Search among crystals that contain vanadium for a target density

Of 10 crystals that contain vanadium, one was sought with a density of 6.3 g/cm³, within 0.4 g/cm³. The density was calculated candidate by candidate, using PET-OMat-S in UPET. The mean atomic mass of each candidate was already known:

| candidate | structure | mean atomic mass (u) |
|---|---|---|
| Sr2TaVO6 | P4/mmm | 50.3 |
| Sr2TiVO6 | P4/mmm | 37.0 |
| VAu3 | Cu3Au type | 160.5 |
| VRh2Sn | Heusler | 93.9 |
| Zr2VIr3Si3 | Amm2 | 99.4 |
| TaV6N7 | R-3 | 41.8 |
| VMo2Si5Ge | I4mm | 50.7 |
| V3Ir4W | Imm2 | 138.2 |
| Ta2VMoSi8 | P4/mmm | 61.1 |
| VCu3O4 | I-42m | 38.2 |

Earlier results for crystals that contain vanadium showed that those with a higher mean atomic mass mostly had a higher density. This guided the choice of candidates.

Started with V3Ir4W, which gave 16.1 g/cm³. To bring the value down toward the target, a lower mean atomic mass was tried: Sr2TiVO6, at 37.0 u, which gave 5.1 g/cm³. A linear estimate gave a mean atomic mass of about 48.0 u for the target. Among the remaining crystals, Sr2TaVO6 (50.3 u) came nearest. It gave 6.4 g/cm³. Done: Sr2TaVO6, at 6.4 g/cm³, met the target after three runs in all.